Screening crystals of space group R-3 for a target elastic constant C12

Which of 11 crystals of space group R-3 has an elastic constant C12 of 136 GPa, within 4 GPa? We calculate the elastic constant C12 for one candidate at a time with PET-OMat-S+D3(BJ) in UPET 0.3.1.

Earlier calculations give the volume per atom of every candidate. The values are listed below.

\begin{tabular}{lr}
\hline
candidate & volume per atom (Å³) \\
\hline
BiSbI6 & 41.227 \\
LaScB2S6 & 21.500 \\
Na2MoSnO6 & 11.791 \\
HgSnS3 & 22.645 \\
ScInB2S6 & 18.998 \\
Cu2GeCl6 & 21.216 \\
Al6MoO12 & 9.118 \\
Al6TeO12 & 9.186 \\
Na2SnTeO6 & 11.797 \\
LuScB2S6 & 19.568 \\
HfSn2S6 & 22.363 \\
\hline
\end{tabular}

In earlier results for crystals of space group R-3, the volume per atom and the elastic constant C12 mostly move in opposite directions. A larger volume per atom points to a lower elastic constant C12. This guides the search.

The search begins with HgSnS3, which gives 54 GPa. Too low. We pick a candidate with a smaller volume per atom, Al6MoO12 (9.118 Å³). The result is 137 GPa. This is the crystal the search looked for.